# The share of Mg replaced by Cd at which Mg4SiSnO8 (F-43m) reaches a given density

Question: at which share of Mg replaced by Cd does the density of Mg4SiSnO8 (F-43m) reach 6.11 g/cm³, within 0.10 g/cm³? Calculations with r2SCAN in the unnamed code answer it. Runs can be made only at 0, 25, 50, 75 and 100 %. Settings in between cannot be run.

The first run is at 25 %. It gives 4.94 g/cm³. A second run is needed to find the direction, since the value is too low. At 75 % it gives 6.17 g/cm³.

That meets the tolerance, and the search stops after two runs. The runs, interpolated, place exactly 6.11 g/cm³ near 72.6 %.